For BaMn2As2 (I4/mmm), the biaxial strain in the (001) plane is varied until the calculated in-plane stress equals -0.332 GPa within 0.030 GPa. All runs use CHGNet 0.3.0 in the chgnet package. Calculations are available only at the following settings: -1, -0.5, +0.5 and +1 %.

A first calculation at +0.5 % yields 0.227 GPa.

With the result too high, the next setting is chosen on the side indicated by physics: more stretching needs more tensile stress. The run at -1 % returns -0.345 GPa.

This is within the tolerance of the target, and the search ends.

If interpolated between the runs, exactly -0.332 GPa would correspond to approximately -0.966 %.